# Selecting among crystals of four elements by volume per atom

A volume per atom of 11.5 Å³, to within 0.6 Å³, is sought among 11 crystals of four elements. Each candidate in turn is calculated with MS2 in GPAW. The search is guided by the mean atomic mass, known for all candidates and given below.

```json
[
  {"candidate": "MgZnSeS", "structure": "P3m1", "mean atomic mass (u)": 50},
  {"candidate": "Ni2Pt2Si3Ge", "structure": "Pm", "mean atomic mass (u)": 83},
  {"candidate": "YBe2N2Cl", "structure": "P-6m2", "mean atomic mass (u)": 28},
  {"candidate": "LaAlAsP", "structure": "P3m1", "mean atomic mass (u)": 68},
  {"candidate": "CaMgAsI", "structure": "Pmm2", "mean atomic mass (u)": 67},
  {"candidate": "Pb3TeSeS", "structure": "P3m1", "mean atomic mass (u)": 143},
  {"candidate": "GaIn2BP4", "structure": "P-4m2", "mean atomic mass (u)": 54},
  {"candidate": "MgCdSeS", "structure": "R3m", "mean atomic mass (u)": 62},
  {"candidate": "TiPbSO2", "structure": "P4/mmm", "mean atomic mass (u)": 64},
  {"candidate": "Na2InCuP2", "structure": "P-4m2", "mean atomic mass (u)": 48},
  {"candidate": "B4Sb2AsP", "structure": "I-42m", "mean atomic mass (u)": 49}
]
```

For crystals of four elements, previous results indicate that the mean atomic mass and the volume per atom tend to rise together, a higher mean atomic mass mostly accompanying a larger volume per atom. The next candidate is chosen with this in mind.

1. First, LaAlAsP is calculated, giving a volume per atom of 28.3 Å³.
2. This is too high, so the next candidate has a lower mean atomic mass: YBe2N2Cl, with 28 u. It gives 11.7 Å³.

This crystal matches the target within the tolerance and is the one sought.